### Target volume per atom for FeCoNiPt (P2/m): search over biaxial strain in the (100) plane

The search looks for the biaxial strain in the (100) plane that brings the volume per atom of FeCoNiPt (P2/m) to 11.438 Å³ within 0.020 Å³, using EAM calculations in LAMMPS. Each run must use one of the following settings: -1, 0, +1 and +2 %.

At 0 %, the first calculation gives 11.583 Å³. It is known that stretching a crystal usually gives it more volume. As the value so far is too high, -1 % is chosen next and yields 11.442 Å³. The tolerance is met, which completes the search after two runs.